At which share of Se replaced by S does Bi2Se3 (R-3m) attain a band gap of 1.609 eV, within 0.030 eV? The question was addressed by a series of PBE0 calculations in VASP. Prior to these calculations, the structures had been relaxed using PBE+D3(BJ). Runs can be carried out at 0, 16.7, 50, 83.3 and 100 % and at no other settings.

An initial calculation at 100 % resulted in 1.770 eV.

The first run was made at the extreme end of the available settings, and its result was too high. Only settings on one side therefore remain, and 50 % was taken next. It gave 1.470 eV.

From a straight line through the last two points, the target is expected at approximately 73 %, so the nearest available setting, 83.3 %, was used next, giving 1.627 eV.

The required value of 1.609 eV is reproduced within the tolerance. No further settings were tried.